Which of these 12 crystals of space group Pmmm that contain palladium has a density of 9.64 g/cm³, within 0.20 g/cm³? To answer that, the candidates were calculated one at a time with PBE in VASP.

For each candidate, the mean atomic mass is already known, as listed below.

| candidate | mean atomic mass (u) |
|---|---|
| Mn2AuPd | 103.32 |
| MnZnPd2 | 83.29 |
| FePd2Pt3 | 142.32 |
| MnFe4Pd2Pt | 85.78 |
| Mn2Fe2Ni3Pd | 63.01 |
| NiPdW2 | 133.20 |
| Pd3Pt3Si2 | 120.08 |
| Co2PdPt | 104.84 |
| MnCuPd2 | 82.83 |
| AuPd3Pt | 142.26 |
| Zn4Ni2PdPt | 85.05 |
| Ce4Cu2AuPd | 123.87 |

Earlier results for crystals of space group Pmmm that contain palladium show that those with a higher mean atomic mass mostly have a higher density. That gives a sensible way to choose which candidate to try.

I started with MnFe4Pd2Pt, which gives 10.35 g/cm³.

This is more than the target, which points toward a lower mean atomic mass. MnCuPd2, with 82.83 u, gives 9.59 g/cm³.

That is close enough to 9.64 g/cm³, so the search stops with this crystal.